## LaCeRu4 (F-43m): locating a target mean nearest-neighbour distance as a function of pressure

This search addresses the pressure at which LaCeRu4 (F-43m) attains a mean nearest-neighbour distance of 2.7772 Å (tolerance 0.0030 Å), using MACE at the MACE-MPA-0 level. The accessible settings were limited to 0, 4, 8, 12 and 16 GPa, and no intermediate values were considered.

The first run, at 0 GPa, gives 2.8459 Å. The current value was too high. Given that pressure usually brings the atoms closer together, a run at 8 GPa was carried out, and 2.8043 Å was found. A straight line through the last two runs reaches the target at about 13.2 GPa. The nearest available setting, 12 GPa, gives 2.7866 Å. A linear estimate from the last two runs places the target near 14.1 GPa, so the closest available setting, 16 GPa, is used next and yields 2.7706 Å. No setting meets the tolerance. The neighbouring settings 12 GPa and 16 GPa give results either side of the target of 2.7772 Å, but neither lies close enough. The nearer is 16 GPa, with 2.7706 Å, and a straight line between the two results reaches 2.7772 Å at about 14.3 GPa.